Selection of crystals that contain cobalt by density of states near the Fermi level

For 10 crystals that contain cobalt, the density of states near the Fermi level is calculated successively with PBE+D2 in Quantum ESPRESSO until one is found with a value of 1.00 states/eV per atom, within 0.03 states/eV per atom. The atomic positions and cell shapes were taken from earlier relaxations carried out with PBEsol. The candidates and their known values of the mean atomic mass are presented in the following table.

```
candidate	mean atomic mass (u)
SrZrCo4Ge4 (C2/m)	71
CoNiSi4 (R-3m)	38
FeCo (CsCl type)	57
CoAg2 (CdI2 type)	92
FeCoNi (P3m1)	58
CoNi2Ru (R-3m)	69
FeCoNiPd (Pmmm)	70
CaCo2P2 (I4/mmm)	44
CoCu2 (CdI2 type)	62
CoRu7 (Im-3m)	96
```

For crystals that contain cobalt, the mean atomic mass and the density of states near the Fermi level have been found to rise together in most cases, which informs the selection of the next candidate.

The first calculation concerns CoNiSi4 and yields a density of states near the Fermi level of 0.18 states/eV per atom. As the result is too low, CoNi2Ru is chosen next, its mean atomic mass of 69 u being higher. It produces 1.34 states/eV per atom. Because this value is above the target, the next calculation concerns FeCo, whose mean atomic mass is lower, at 57 u. It returns 0.68 states/eV per atom. A linear estimate from the last two results puts the target near a mean atomic mass of 63 u. Of the candidates still available, CoCu2, at 62 u, is closest, and its calculation yields 0.76 states/eV per atom. Taken together with the guiding rule, the results place the mean atomic mass of the desired crystal between 62 u and 69 u, in keeping with the target of 1.00 states/eV per atom. No candidate yet to be examined has a mean atomic mass in this range, and the search therefore concluded without a result. Of the crystals computed, CoCu2 came closest, with 0.76 states/eV per atom.